# Target density search in crystals that contain gallium

Goal: among 10 crystals that contain gallium, find one with a density of 10.281 g/cm³ within 0.200 g/cm³. Each candidate is calculated in turn with r2SCAN using the unnamed plane-wave code. For guidance, the known mean atomic mass of each candidate appears in the following table.

| candidate | structure | mean atomic mass (u) |
|---|---|---|
| AlGaIn2As4 | R3m | 78.25 |
| Y3Sc2GaN6 | C2/m | 42.53 |
| GaPd5P | P4/mmm | 90.40 |
| Ga2InAsN2 | P3m1 | 59.53 |
| Sc4GaN5 | C2/m | 31.96 |
| TaGa3 | I4/mmm | 97.53 |
| ScGa3C3 | P-6m2 | 41.45 |
| AlGaIn2N4 | Cm | 47.80 |
| AlGa2Sb3 | C222_1 | 88.62 |
| Zr2GaC | P6_3/mmc | 66.05 |

Among crystals that contain gallium, earlier results show that a higher mean atomic mass mostly goes with a higher density, and the choice follows this.

The first candidate is AlGa2Sb3, and its density comes out as 5.065 g/cm³. Since the result falls short of the target, TaGa3 follows, with a higher mean atomic mass of 97.53 u, and yields 10.412 g/cm³. The search ends here, after two runs: this crystal meets the target, 10.281 g/cm³.